The task: find the strain along [001] under uniaxial stress at which RuO2 (rutile) has a transverse strain of -0.164 %, give or take 0.040 %. Each trial is an optB88-vdW calculation run in SIESTA 5.4.2. Keep in mind that results can be obtained for -1, -0.5, +0.5 and +1 % only, so those are the settings we can check.

Run one is at +1 % and yields -0.355 %. With the result too low, we use a piece of physics: a crystal that is stretched in one direction usually shrinks across it. That puts the next setting at -0.5 %, and the calculation gives 0.175 %. Using a linear estimate through the last two points gives about +0.46 %. The nearest setting is +0.5 %, and there the value is -0.176 %. That is within the tolerance of the target, so no further runs are needed.